# Solution sheet: minimum direct gap of crystals that contain zinc

Among 14 crystals that contain zinc, which one has a minimum direct gap of 0.9 eV, within 0.1 eV? Calculations with r2SCAN in VASP check one candidate at a time. The structures come from an earlier relaxation with PBE.

The mean atomic mass of each candidate is already known:

| candidate | structure | mean atomic mass (u) |
|---|---|---|
| Mg3ZnS4 | Cm | 33.32 |
| Mg3Zn4Se5S2 | R3m | 56.67 |
| TiZnBi2O6 | Amm2 | 62.72 |
| ZnCd3S4 | P-43m | 66.36 |
| ScZn2CuSe4 | I-42m | 69.39 |
| HfZnF6 | Fm-3m | 44.73 |
| ZnSiO3 | R-3 | 28.29 |
| ZnCdSe2 | P3m1 | 83.93 |
| Mg2ZnHgTe4 | R3m | 103.12 |
| ZnCd5SeS5 | P3m1 | 72.23 |
| MgZn2Cd2S5 | R3m | 54.02 |
| MgZnO2 | P4/nmm | 30.42 |
| MgZnO2 | Cm | 30.42 |
| KZn4PO3 | P-6m2 | 42.18 |

The rule for crystals that contain zinc is simple. A higher mean atomic mass mostly comes with a smaller minimum direct gap. So mean atomic mass guides the search.

The calculation for Mg3ZnS4 comes first. It gives a minimum direct gap of 3.4 eV.

This is too high, so we need a higher mean atomic mass. ZnCd3S4 has 66.36 u. Its result is 1.7 eV.

The last two results give a straight line. The target lies at a mean atomic mass of about 81.91 u. Of the candidates left, ZnCdSe2 is closest (83.93 u). It gives 1.2 eV.

A straight line through the last two results puts the target at a mean atomic mass of about 94.47 u. Of those left, Mg2ZnHgTe4 comes nearest, with 103.12 u. It gives 1.0 eV.

The result meets 0.9 eV. This is the crystal we sought, found after four runs.